## Matching a target formation energy within crystals of space group P4/mmm

Which of these 10 crystals of space group P4/mmm has a formation energy of −0.4897 eV/atom, within 0.0700 eV/atom? I answered this with PBEsol calculations in GPAW, one candidate after another. For reference, here is the mean nearest-neighbour distance of every candidate from earlier calculations.

```
candidate	mean nearest-neighbour distance (Å)
Zn4Se3S	2.5524
Lu6AlGaC2	2.5259
MnFeCo6	2.4312
TiTaW2Mo4	2.7241
Al2Rh	2.5360
SnPbTeSe	3.0937
SrTi2PbS6	2.5485
CaMgF4	2.2161
CoNiSn4	2.6530
HfTiN2	2.1886
```

Earlier results for crystals of space group P4/mmm show that those with a larger mean nearest-neighbour distance mostly have a higher formation energy. I use this to guide the choice.

The first candidate is Al2Rh, and its formation energy comes out as −0.6698 eV/atom.

Too low, so I move to a larger mean nearest-neighbour distance and pick Zn4Se3S (2.5524 Å). The result is −0.4399 eV/atom.

I stopped here, since this crystal fits the target of −0.4897 eV/atom.